For FePt (P4/mmm), the aim is a Fermi velocity of 4.64 ×10⁵ m/s, within 0.02 ×10⁵ m/s, and the biaxial strain in the (001) plane needed for it is sought through calculations with LDA in FLEUR. Structural relaxation preceded these calculations and was done with PBE. Runs could be performed at -1.6, -0.8, 0, +0.8 and +1.6 % and at no other settings.

Starting at −0.8 %, the value obtained is 4.71 ×10⁵ m/s.

With the result too high and no direction yet known, a second run is made at 0 %, giving 4.65 ×10⁵ m/s.

This meets the target: at 0 % the value is 4.65 ×10⁵ m/s, after two runs in all.